Search over biaxial strain in the (001) plane for a chosen minimum direct gap of TiCoSb (half-Heusler)

This search looks for the biaxial strain in the (001) plane that brings the minimum direct gap of TiCoSb (half-Heusler) to 1.70 eV, to within 0.01 eV, using PBEsol calculations in VASP. The set of permitted settings is limited to 0, +0.8, +1.6 and +2.4 %.

The initial run is made at 0 % and gives 1.79 eV.

With the first run at an end of the range and its value too high, only one direction is left to explore. The workflow continues with +1.6 %: 1.70 eV.

The target is met at +1.6 %, with 1.70 eV. This took two runs.